The aim was to identify, among 10 films that contain arsenic, a crystal whose band gap is 1.712 eV to within 0.070 eV, with each candidate calculated in turn by AM05 in SIESTA 5.4.2.

Table entries below give the mean nearest-neighbour distance of each candidate as known from earlier calculations.

| candidate | crystal structure | film | mean nearest-neighbour distance (Å) |
|---|---|---|---|
| SbAs(11-20) | R3m | 10.1 Å | 2.6538 |
| Cd2Si2AsP3(11-20) | – | 8 Å, As at the surface | 2.3112 |
| BaZn2As2(101) | I4/mmm | 7.8 Å | 2.6527 |
| AgAsO2(001) | C2 | 6.3 Å | 1.9216 |
| Zn3AsP5(001) | – | 14 Å, As at the surface | 2.2478 |
| WMoSi2As2(100) | – | 8 Å, As at the surface | 2.6075 |
| CrPdSbAs(10-10) | – | 7 Å, As at the surface | 2.5745 |
| GaIn4As4P(100) | I-4m2 | 4.2 Å | 2.5358 |
| GaAs(110) | zinc blende | 4.0 Å | 2.4178 |
| SrCo2As2(101) | I4/mmm | 3.8 Å | 2.4312 |

Since earlier results for films that contain arsenic show that a larger mean nearest-neighbour distance mostly goes with a smaller band gap, the candidates are chosen with this in mind. Calculated first, BaZn2As2(101) has a band gap of 0.722 eV. Being too low, this led us to a candidate with a smaller mean nearest-neighbour distance, namely GaAs(110) (2.4178 Å), for which the calculation gives 1.679 eV. As this value agrees with 1.712 eV within the tolerance, this is the crystal sought, and the search ends here.